Setting the volume per atom of Na3SbS4 (I-43m) through adjustment of the share of S replaced by Se

For Na3SbS4 (I-43m), the share of S replaced by Se is sought at which the volume per atom equals 25.742 Å³ within 0.200 Å³. The search uses PBE as implemented in the unnamed plane-wave code. The set of permitted settings is limited to 0, 25, 50, 75 and 100 %, and any run must use one of these.

The search begins at 75 %, where the value is 26.540 Å³. That is too high, but which way to go is not yet known from one run. A trial at 50 % gives 25.870 Å³. This is within tolerance of the target, so the search ends here.